Which of 10 crystals of space group Cm reaches a maximum atomic spin moment of 2.786 μB, within 0.100 μB? To answer this, I computed the maximum atomic spin moment of one candidate at a time with PBEsol in GPAW. Table 1 lists the volume per atom of each candidate, taken from earlier calculations.

```
candidate,volume per atom (Å³)
MnCo2NiB2,8.577
MnCdTe2,31.434
MnH4BrClO2,13.643
MnZnTe2,28.375
Co2WSiO7,11.932
Co2CuPt,12.046
NaLiMn3Te4,27.388
Fe3Ag3Se4,19.177
MnHgTe2,31.632
CrMoN3F3,14.191
```

Among crystals of space group Cm, a larger volume per atom has in earlier calculations mostly gone together with a larger maximum atomic spin moment, and I relied on this to choose the next candidate.

I began with MnZnTe2 and found a maximum atomic spin moment of 3.946 μB.

This is too high, so I turned to a crystal with a smaller volume per atom: CrMoN3F3, whose volume per atom is 14.191 Å³. It gave 0.965 μB.

The result lies below the target, which calls for a larger volume per atom. I took NaLiMn3Te4, at 27.388 Å³, and its calculation gave 4.139 μB.

A linear estimate from the last two results places the target near a volume per atom of 21.762 Å³. The nearest remaining candidate is Fe3Ag3Se4, with 19.177 Å³, which gave 2.813 μB.

This matches the target of 2.786 μB within the tolerance, so the search ended here after four runs.